# Searching titanium-doped crystals for a target substitution energy

The aim is to find, among 11 titanium-doped crystals, a crystal whose substitution energy is −1.2 eV within 0.1 eV. We use PET-MAD-S 1.6 in UPET 0.3.1 and calculate one candidate at a time.

The change in volume per atom of each candidate is known from previous calculations and is given in the table.

```
candidate  crystal structure                                                             defect  change in volume (%)
ZrTaC2                  R-3m                                         Ti-doped, cell of 28 atoms                 −0.56
WSi2                  I4/mmm  Ti-doped, +2% biaxial strain in the (001) plane, cell of 27 atoms                  0.09
Sc5Si3              P6_3/mcm                                         Ti-doped, cell of 48 atoms                 −0.89
NbNiSi          half-Heusler                                         Ti-doped, cell of 24 atoms                 −0.72
VIr3              Cu3Au type                                         Ti-doped, cell of 32 atoms                  0.41
Ta2NbC3                 Immm                                         Ti-doped, cell of 30 atoms                 −0.73
Zr5Al2C3                R-3m                                         Ti-doped, cell of 30 atoms                 −1.46
Ta2C               CdI2 type                                         Ti-doped, cell of 27 atoms                 −0.30
Zr3Ta2C5                R-3m                                         Ti-doped, cell of 30 atoms                 −1.47
ScAl2            cubic Laves                                         Ti-doped, cell of 24 atoms                 −1.32
Hf4Co7Ge6              Im-3m                                         Ti-doped, cell of 34 atoms                 −0.89
```

The choice is guided by a trend seen in earlier results for titanium-doped crystals: a larger change in volume per atom mostly means a lower substitution energy.

We start with Ti-doped Sc5Si3, which gives 0.3 eV.

This is too high, so we go to a crystal with a larger change in volume per atom: Ti-doped VIr3, whose change in volume per atom is 0.41 %. It gives −1.2 eV.

With −1.2 eV, Ti-doped VIr3 meets the target of −1.2 eV, after two runs.